Screening crystals of four elements by mean nearest-neighbour distance

We look for a mean nearest-neighbour distance of 2.201 Å, to within 0.030 Å, among 10 crystals of four elements, calculating the candidates one by one with PET-OMat-S in UPET 0.3.1. The mean atomic mass of each candidate is already known and is listed below.

\begin{tabular}{lrr}
\hline
candidate & structure & mean atomic mass (u) \\
\hline
ZrHf2Nb2N5 & Imm2 & 70.41 \\
Al8Sb6AsP & Amm2 & 65.77 \\
Cs2GePbBr6 & P4/mmm & 102.51 \\
Ti2AlSi2Ge & C2 & 41.92 \\
CaMgHN & C2 & 19.85 \\
Ca6AsPN2 & P4/mmm & 37.44 \\
HfTiGe2O8 & C2/m & 41.63 \\
Ge5TeSe2S2 & R-3m & 71.28 \\
AlInCo2Cu2 & P-6m2 & 64.46 \\
Mg14CoCuO16 & P4/mmm & 22.46 \\
\hline
\end{tabular}

To choose the next candidate, we rely on a trend seen in earlier results for crystals of four elements: a higher mean atomic mass mostly comes with a larger mean nearest-neighbour distance. For the first candidate, AlInCo2Cu2, the calculation gives 2.435 Å. That is too high, so next comes a crystal with a lower mean atomic mass: Ti2AlSi2Ge, whose mean atomic mass is 41.92 u. It gives 2.588 Å. The rule of thumb fails for Ti2AlSi2Ge, whose result lies further from the target. So the mean atomic mass is not all that counts. We continue. To bring the result down, we choose CaMgHN, whose mean atomic mass is lower at 19.85 u. The calculation gives 2.197 Å. With this result inside the tolerance, the search has found its crystal after three runs.